In this part I wanted to find out at which biaxial strain in the (0001) plane the c-axis lattice thermal conductivity at 300 K of AlN (wurtzite) reaches 311.44 W/(m K), within 3.00 W/(m K). To answer this I ran calculations with PET-MAD-S 1.6+D3(BJ) in UPET. I could only run the calculations at -2.25, -1.5, -0.75 and 0 %.

The first calculation was at 0 %, and the result was 275.90 W/(m K).

Since I had started at one end of the range and the result was too low, I could only move in one direction. I chose -1.5 % next, and it gave 310.27 W/(m K).

Since this lies within the tolerance, I took it as the final result and stopped.